Here we have 11 crystals that contain iron. We want one whose formation energy is 0.1518 eV/atom, give or take 0.0300 eV/atom. The runs use PBEsol in VASP 6.6.1, one candidate at a time.

The mean nearest-neighbour distance of every candidate is known from earlier calculations. Here they are.

```
candidate       structure  mean nearest-neighbour distance (Å)
Fe2Co3Ni6Ru            Cm                                 2.45
Mn2FeNi12Pd          Pmmm                                 2.46
Fe4HgPb             P-6m2                                 2.56
MnFeB              P4/mbm                                 2.10
NbFeAs       half-Heusler                                 2.44
Sr2FeTeO6           Fm-3m                                 2.16
AlFe2Rh            P4/mmm                                 2.55
FeRuSi4            P4/mmm                                 2.35
FeCoNiPt           P4/mmm                                 2.50
FeNi6Sb            P4/mmm                                 2.48
HfFePb              P-62m                                 2.67
```

We choose the next candidate with a rule from earlier results. For crystals that contain iron, the formation energy is mostly higher when the mean nearest-neighbour distance is larger.

The first candidate is FeNi6Sb. Its formation energy comes out as −0.1160 eV/atom. The result is too low. A crystal with a larger mean nearest-neighbour distance should help. We choose AlFe2Rh, at 2.55 Å, and get −0.1557 eV/atom. This goes against our guide. The result for AlFe2Rh is further from the target. Clearly the mean nearest-neighbour distance does not decide everything. The search goes on. As the result falls short of the target, the next candidate should have a larger mean nearest-neighbour distance. HfFePb, at 2.67 Å, is chosen and yields 0.1370 eV/atom. With this crystal the search is complete.